At what biaxial strain in the (001) plane is the mean nearest-neighbour distance of C (diamond) equal to 1.5689 Å, within 0.0020 Å? PBE+D3 calculations in SIESTA give the answer. Runs are possible only at the following settings: -2.4, -1.2, 0, +1.2 and +2.4 %.

At 0 % the result is 1.5530 Å. The value so far is too low. Since stretching a crystal usually moves its atoms apart, the next setting is +2.4 %. It gives 1.5750 Å. By a straight line through the last two points, the target lies at about +1.7 %. +1.2 % is the nearest setting and gives 1.5639 Å. Neither neighbour is within the tolerance: +1.2 % and +2.4 % bracket 1.5689 Å but both miss. Closest: +1.2 %, at 1.5639 Å. A straight line between the two gives roughly +1.7 %.